Target density of Ag (fcc): scan over pressure

This search looked for the pressure at which Ag (fcc) had a density of 10.68 g/cm³, within 0.03 g/cm³. All runs used TPSS in VASP 6.6.1. Only the settings 0, 2, 4 and 6 GPa were accessible to the calculations.

The first run, at 0 GPa, gave 10.48 g/cm³. The result was too low, and it is known that pressure raises the density. The search therefore moved to 2 GPa, which gave 10.66 g/cm³. That result was close enough to 10.68 g/cm³, so the search stopped after two runs.